Searching crystals that contain indium for a target mean nearest-neighbour distance

Our task is to find, among 11 crystals that contain indium, a crystal with a mean nearest-neighbour distance of 2.267 Å, within 0.030 Å. Each candidate gets its own PET-MAD-S 1.6 calculation in UPET. We start with what we have, the mean atomic mass of every candidate:

| candidate | structure | mean atomic mass (u) |
|---|---|---|
| La2InNi2 | P4/mbm | 102 |
| AlGa2InAs4 | P3m1 | 73 |
| Al2Ga3InN6 | Pm | 38 |
| InTlAs2 | P4/mmm | 117 |
| GaInP2 | Ima2 | 62 |
| In2AsP | I-42d | 84 |
| ScGa6InN8 | P-42m | 43 |
| In2CdSe4 | I-42m | 94 |
| InCuAgPd | F-43m | 98 |
| Al3GaIn4Sb4As4 | R3m | 87 |
| TiNbInC | P-6m2 | 67 |

For crystals that contain indium, earlier results tell us something useful: when the mean atomic mass is higher, the mean nearest-neighbour distance is mostly larger too. So we let the mean atomic mass steer the search.

Our first calculation, for La2InNi2, gives a mean nearest-neighbour distance of 2.795 Å. That lands too high. We choose GaInP2, which has a lower mean atomic mass of 62 u, and get 2.413 Å. A straight line through the last two results aims at a mean atomic mass near 47 u. So we run ScGa6InN8, whose mean atomic mass of 43 u is the closest left, and get 1.980 Å. Here the search comes up empty. The rule and the data so far tell us to look for a mean atomic mass between 43 u and 62 u. We go through the remaining candidates, and none of them lies there. Of all the results, the value for GaInP2, 2.413 Å, comes nearest.